# A search for a set minimum direct gap across crystals that contain magnesium

The task is to find which of 15 crystals that contain magnesium has a minimum direct gap of 2.42 eV, within 0.20 eV. We calculate the minimum direct gap one candidate at a time with HSE06 in VASP 6.6.1. These calculations use structures previously relaxed with PBEsol.

The following table gives the mean atomic mass of every candidate.

```
candidate           mean atomic mass (u)
CaMgZn2Sn2Se8 (C2)                    76
MgCd2Se3 (I-4m2)                      81
Mg6ZnCdO8 (P4/mmm)                    28
Mg2ZrTiO6 (P4/mmm)                    28
Mg2TiO4 (P-3m1)                       23
MgB2C2 (P-3m1)                        14
MgNb2O6 (P4_2/mnm)                    34
Li2MgPbAsPO8 (P3)                     34
Mg2ZnHgTe4 (Cm)                      103
BaMgWMoO8 (I-4)                       47
Mg2TiO4 (spinel)                      23
MgNb2O6 (C2/m)                        34
Mg3ZnO4 (Pm-3m)                       25
MgSnSeS (R3m)                         64
MgCdSeS (Pmm2)                        62
```

Among crystals that contain magnesium, those with a higher mean atomic mass mostly have a smaller minimum direct gap, according to earlier results. We use this to choose the next candidate.

The first candidate is Li2MgPbAsPO8, with a minimum direct gap of 6.22 eV. To bring the value down, we pick a crystal with a higher mean atomic mass, MgCd2Se3 at 81 u. It gives 2.19 eV. From the last two results, a linear estimate gives a mean atomic mass of about 78 u. The closest candidate left is CaMgZn2Sn2Se8 (76 u), which gives 2.29 eV. This crystal satisfies the target of 2.42 eV within the tolerance, and the search closes after three runs.